For HgH3CSO3 (C2/c), we look for the pressure that brings the change in volume per atom to -14.0 %, within 0.5 %. Each setting is calculated with rVV10, using the unnamed code. The available settings are 1.5, 3, 4.5 and 6 GPa. Runs at other values are not possible.

At 6 GPa the result is -16.8 %. Next run: 3 GPa, which gives -10.1 %. It was chosen because the first run used a setting at one end of the range and gave too low a value, so all remaining candidates lie on one side. Drawing a straight line through the last two points puts the target near 4.7 GPa. We run at 4.5 GPa, the closest setting, and get -13.7 %. The result falls within the tolerance. No further runs are needed.

All runs from this search are collected below in the order they were carried out.

| pressure (GPa) | change in volume (%) |
|---|---|
| 6 | -16.8 |
| 3 | -10.1 |
| 4.5 | -13.7 |